Locating a target density among crystals of space group I-4m2

Which of 16 crystals of space group I-4m2 has a density of 5.804 g/cm³, within 0.300 g/cm³, is determined with r2SCAN in the unnamed plane-wave code, the density being calculated for one candidate at a time.

The table below gives the mean atomic mass, which is known beforehand for each candidate.

```
candidate  mean atomic mass (u)
Ga3As2N                      62
AlN                          20
GaIn2N3                      57
BN                           12
Nb3Au2H                     112
InP                          73
CdS                          72
InAs                         95
GeSb2Te4                    118
Sc8H                         40
HgTe                        164
GaP                          50
BP                           21
SiC                          20
Zn3SO2                       43
Al3SbP2                      44
```

It is known from earlier results for crystals of space group I-4m2 that the density is mostly higher when the mean atomic mass is higher. The search is directed accordingly.

As the first candidate, Al3SbP2 is calculated, and its density comes out as 3.154 g/cm³. As the value is too low, InAs is calculated next, its mean atomic mass being higher at 95 u. The result is 5.525 g/cm³. The crystal sought is thus found after two runs.